## Locating a crystal with a specified Young's modulus among crystals of space group R3m

Among 10 crystals of space group R3m, we look for one whose Young's modulus lies within 3.00 GPa of 235.93 GPa. The calculations use Quantum ESPRESSO 7.5 at the rev-vdW-DF2 level, one candidate at a time. Each candidate's mean nearest-neighbour distance has already been calculated. The values are summarised in the table below.

```
candidate	mean nearest-neighbour distance (Å)
WTe2	2.743
Al2TeSe	2.565
WSe2	2.544
Ge2TeS	2.696
WS2	2.417
BN	1.450
In2SeS	2.603
BP	1.855
Ga2TeSe	2.521
In2TeSe	2.767
```

In earlier results for crystals of space group R3m, crystals whose mean nearest-neighbour distance is larger mostly have a Young's modulus that is lower. This trend steers the search.

For the first candidate, BP, the result is 114.14 GPa. The last result is short of the target, so the search moves to BN, which has a smaller mean nearest-neighbour distance (1.450 Å). It returns 236.34 GPa. The value is close enough to 235.93 GPa, so this is the crystal required.